At which biaxial strain in the (0001) plane does the strain normal to the plane of SrMgSe2 (R-3m) come to 0.541 %, within 0.100 %? To answer this, PBEsol calculations are run in GPAW 26.7.0 at several settings. Runs are available only at the following settings: -1.5, -0.75, +0.75 and +1.5 %.

At +0.75 %, the first calculation gives -0.570 %. The next setting follows from the fact that a crystal that is stretched in a plane usually gets thinner across it. Since the value so far is too low, the run is made at -1.5 %, and the result is 1.122 %. The last two results define a straight line that reaches the target at about -0.73 %. Since the closest setting available is -0.75 %, the next run uses it and gives 0.563 %. This value matches 0.541 % within the tolerance, which ends the search.